Search over biaxial strain in the (0001) plane for a target volume per atom of Ti2O (CdI2 type)

At which biaxial strain in the (0001) plane does the volume per atom of Ti2O (CdI2 type) reach 11.910 Å³, within 0.010 Å³? Calculations with PBEsol in VASP are used to find it. Runs are possible at 0, +0.5, +1 and +1.5 % only.

Starting at +0.5 % gives 11.984 Å³. The search moves to 0 %, because the value is too high and stretching a crystal usually gives it more volume. At 0 % the result is 11.907 Å³. This matches the target within tolerance. Two runs in total. Between the runs, an interpolation puts exactly 11.910 Å³ at about +0.019 %.